The question is this. At which share of Sn replaced by Ge does the density of Sn4Se3S5 (Cm) reach 4.83 g/cm³, within 0.01 g/cm³? We answer it with calculations using PBEsol in VASP 6.6.1. The available settings are limited to 0, 25, 50, 75 and 100 %. Other settings cannot be computed.

The first run, at 75 %, gives 4.76 g/cm³. We are below the target so far. To learn which way to go, we calculate at 25 % as well, which gives 4.89 g/cm³.

Following the straight line through the last two runs leads to about 48 %. So the next run is at 50 %, which yields 4.83 g/cm³. That is close enough to 4.83 g/cm³, and we can stop here.

Here are all the runs from this text, set out in order. The first row is the first run made.

| share replaced (%) | density (g/cm³) |
|---|---|
| 75 | 4.76 |
| 25 | 4.89 |
| 50 | 4.83 |